## A search among crystals of space group Cmcm for a chosen minimum direct gap

We search 11 crystals of space group Cmcm for a crystal whose minimum direct gap is 2.97 eV to within 0.10 eV. Each candidate is calculated separately with HSE06@PBE, using GPAW. All calculations start from structures previously relaxed with r2SCAN+rVV10.

For all candidates, the mean atomic mass is known in advance:

```
candidate  mean atomic mass (u)
PbTe                     167.40
InCl                      75.13
Pb3SeO6                   79.66
TlCl                     119.91
InB2N3                    29.74
TlI                      165.64
NaCl                      29.22
PbSe                     143.09
Pb3SO6                    74.97
Pb3TeO6                   84.52
AlB2N3                    15.10
```

For crystals of space group Cmcm, earlier results suggest that the minimum direct gap is mostly smaller where the mean atomic mass is higher. We use this as a guide.

1. The search begins with PbTe, for which the minimum direct gap is 1.32 eV.
2. This is too low, so we move to a crystal with a lower mean atomic mass: TlCl, with 119.91 u. It gives 2.95 eV.

This crystal meets the target within the tolerance, and no further candidates need to be checked.